Reaching a chosen band gap in SnS2 (P6_3mc) by adjusting the pressure

The target is a band gap of 1.938 eV (within 0.030 eV) for SnS2 (P6_3mc). Calculations with HSE06+D3(BJ) in VASP locate the required pressure. Geometry relaxation had been carried out with r2SCAN+D3(BJ) before these calculations. We considered exclusively the values 0, 2, 4, 6 and 8 GPa.

We start at 0 GPa and obtain 2.175 eV. Starting from the outermost setting produced a result that was too high. This leaves one side of the range, and 4 GPa is tried next, giving 1.764 eV. Next comes 2 GPa, the setting closest to the linear estimate of about 2.3 GPa. It gives 1.930 eV. This lies within the tolerance of the target, so the search ends after three runs.

All runs described above are listed below in the order in which they were performed.

```
pressure (GPa),band gap (eV)
0,2.175
4,1.764
2,1.930
```